Finding the strain along [11-20] under uniaxial stress that gives AlBPN (P-6m2) a target mean nearest-neighbour distance

Which strain along [11-20] under uniaxial stress gives AlBPN (P-6m2) a mean nearest-neighbour distance of 1.8113 Å, within 0.0020 Å? We address this with PBE+D3(BJ) calculations in VASP. Calculations are available only at -4.5, -3, -1.5 and 0 %.

Our first run uses −3 % and returns 1.8005 Å. The result to date is too low. The next step follows from the fact that stretching a crystal usually moves its atoms apart. Setting 0 % gives 1.8225 Å. Fitting a straight line to the last two points gives roughly −1.5 %. The nearest setting we can use is −1.5 %. It returns 1.8112 Å. With this result inside the tolerance, the search stops.